# Search over the strain along [0001] under uniaxial stress for a specified band gap in Na2SrSnO4 (P-6m2)

For Na2SrSnO4 (P-6m2), we look for the strain along [0001] under uniaxial stress giving a band gap of 1.83 eV, accepting results within 0.01 eV. The calculations use G0W0@PBE in VASP. The geometries used here were obtained from an earlier relaxation with PBE. Calculations can be carried out only at -1.6, -0.8, 0, +0.8 and +1.6 %, so any answer is restricted to these settings.

At 0 %, the initial run yields 1.86 eV. Too high. A single run cannot indicate the direction of change, so we try -1.6 % next, which gives 1.79 eV. A straight line through the last two runs reaches the target at about -0.69 %. The nearest available setting is -0.8 %, which gives 1.83 eV. The result is close enough to 1.83 eV, and the search stops here after three runs.